Find the pressure for which the Fermi velocity of AlFe (CsCl type) equals 3.36 ×10⁵ m/s, within 0.01 ×10⁵ m/s. The calculations use PBE+D2 and run in Quantum ESPRESSO 7.5. The allowed settings are 0, 2.5, 5 and 7.5 GPa. We cannot run a calculation at any other setting.

Start with 2.5 GPa. The calculation returns 3.29 ×10⁵ m/s. The value falls short of the target. A second point is needed to see the trend. At 0 GPa we get 3.23 ×10⁵ m/s. A linear estimate from the last two runs gives about 5.4 GPa. The nearest available setting is 5 GPa. There we get 3.35 ×10⁵ m/s. The target of 3.36 ×10⁵ m/s is reached within the tolerance. The search ends after three runs.